Target: a density of 4.0 g/cm³, within 0.1 g/cm³, among 8 crystals of space group Pmm2 that contain silicon. Each candidate is calculated separately with PBE in the unnamed plane-wave code. Known mean atomic mass for all candidates:

| candidate | mean atomic mass (u) |
|---|---|
| RbZr2Si3 | 59 |
| Si3C4 | 19 |
| TiNi3Si4 | 42 |
| Ti3NiSi4 | 39 |
| Si3Ge | 39 |
| In2SiS | 72 |
| Mg3Si | 25 |
| Al3Si2N3 | 22 |

Among crystals of space group Pmm2 that contain silicon, a higher mean atomic mass has mostly gone with a higher density in earlier results, so the search uses that as a guide.

1. I started with Mg3Si, which gives a density of 2.1 g/cm³.
2. Too low. Going to a higher mean atomic mass, I picked RbZr2Si3 (59 u), which gives 4.0 g/cm³.

This result fits, so this crystal is the answer and the search ends.